Finding the pressure that gives ZnSn3O4 (P4mm) a chosen lattice parameter a

Calculations with rev-vdW-DF2 in VASP determine the pressure that brings the lattice parameter a of ZnSn3O4 (P4mm) to 3.8693 Å within 0.0010 Å. Of all settings, only 0, 0.5, 1 and 2 GPa can be used for runs.

At 1 GPa the value is 3.8590 Å. As pressure usually shortens the lattice parameters, a value that is too low points to 0.5 GPa. That run gives 3.8636 Å.

By a straight line through the last two runs, the target lies at about -0.12 GPa. Run at 0 GPa, the nearest available: 3.8688 Å. The search is complete after three runs, as this result lies within tolerance.